Search among crystals of space group R3m for a target elastic constant C12

Which of 15 crystals of space group R3m has an elastic constant C12 of 25.78 GPa, within 2.00 GPa? The search answers this by calculating one candidate at a time with LDA in CP2K 2026.2. For each candidate, the volume per atom is already known from previous calculations. The table collects these values.

```
candidate    volume per atom (Å³)
SnSb2Te2Se2                  28.2
InPO3                        11.4
Hg2TeS                       29.2
MgSnN2                       13.7
GeBi2Te2S2                   26.8
ZnHgSeS                      23.2
Cd2TeS                       28.8
Zn2TeS                       22.9
BiSb3S6                      23.1
AlGaPN                       15.1
GeBi2Te3S                    28.7
AlBP2                        15.5
AlBAs2                       17.7
RbKIBr                       38.7
SnPbSeS                      25.0
```

The choice of candidates is guided by earlier results. For crystals of space group R3m, those with a larger volume per atom mostly have a lower elastic constant C12.

The first run is for SnPbSeS. It gives 30.96 GPa.

The value is above the target. The next candidate should have a larger volume per atom. GeBi2Te2S2 has 26.8 Å³, and it gives 28.16 GPa.

A linear estimate from the last two results gives a volume per atom of about 28.3 Å³. The closest remaining candidate is SnSb2Te2Se2, with 28.2 Å³. Its result is 25.45 GPa.

The result matches the target of 25.78 GPa within the tolerance. The search ends with this crystal.